### Which share of Ge replaced by Si gives Ge (diamond) the wanted mean nearest-neighbour distance

To find the share of Ge replaced by Si at which Ge (diamond) has a mean nearest-neighbour distance of 2.37 Å (within 0.01 Å), I ran PET-OMat-S calculations in UPET. The set of possible settings is fixed: 0, 12.5, 50, 75 and 100 %.

A first calculation at 75 % returns 2.39 Å. Too high, and one result says nothing about the direction. The next run, at 12.5 %, gives 2.46 Å.

From the last two runs, a linear estimate lands at about 93 %. At 100 %, the closest setting available, the result is 2.37 Å. That result is within the tolerance of the target, which ends the search.